Problem: which of 14 crystals that contain iron has a Debye temperature of 367 K, within 20 K? I calculate the Debye temperature with r2SCAN in the unnamed code, one candidate at a time.

Below is the mean atomic mass of every candidate, known before the search.

| candidate | mean atomic mass (u) |
|---|---|
| FeSn (CsCl type) | 87.3 |
| FeS2 (Pa-3) | 40.0 |
| GaFeCo2 (Heusler) | 60.9 |
| V4Fe4Bi3Sb (P-43m) | 98.0 |
| FeRuS4 (P2/m) | 47.5 |
| Fe3As (Pm-3n) | 60.6 |
| ZnFe2Co4Si (P4/nmm) | 55.1 |
| FeRuTe4 (P2/m) | 111.2 |
| FeRuSe4 (P2/m) | 78.8 |
| FeCo (CsCl type) | 57.4 |
| V4Fe4BiSb3 (P-43m) | 83.5 |
| FeSi2 (P4/mmm) | 37.3 |
| FePI (Pmn2_1) | 71.2 |
| Ti4Fe8Sn3C (Pm-3m) | 62.9 |

Among crystals that contain iron, a higher mean atomic mass has mostly gone with a lower Debye temperature in earlier results, and this guides my choice. My first choice is V4Fe4Bi3Sb, which gives 268 K. Too low. I move to a lower mean atomic mass and choose V4Fe4BiSb3 (83.5 u), which gives 347 K. The result is within the tolerance, so this is the crystal I wanted.